Which of 9 crystals of two elements has a minimum direct gap of 0.85 eV, within 0.07 eV? We calculate the minimum direct gap one candidate at a time with HLE17 in VASP 6.6.1. A relaxation with r2SCAN+D3(BJ) provides the crystal structures for these calculations. Each candidate comes with a known mean atomic mass, listed below.

| candidate | structure | mean atomic mass (u) |
|---|---|---|
| HfSe2 | CdI2 type | 112.14 |
| GaSe | C2/m | 74.35 |
| SnO | P4/nmm | 67.35 |
| InTe | R3m | 121.21 |
| InSe | R3m | 96.90 |
| InS | R3m | 73.44 |
| GaS | C2/m | 50.89 |
| ZrS2 | R-3m | 51.78 |
| ZrO2 | R-3m | 41.07 |

The choice follows a trend from earlier results for crystals of two elements: where the mean atomic mass is higher, the minimum direct gap is mostly smaller. For ZrS2, the first candidate, we get 1.70 eV. To bring the value down, we take InS, a crystal with a higher mean atomic mass of 73.44 u. The result is 1.34 eV. A linear estimate from the last two results suggests a mean atomic mass of roughly 102.92 u. The closest remaining candidate is InSe, with 96.90 u, whose calculation yielded 0.87 eV. This crystal is the one the search looks for, so it ends here.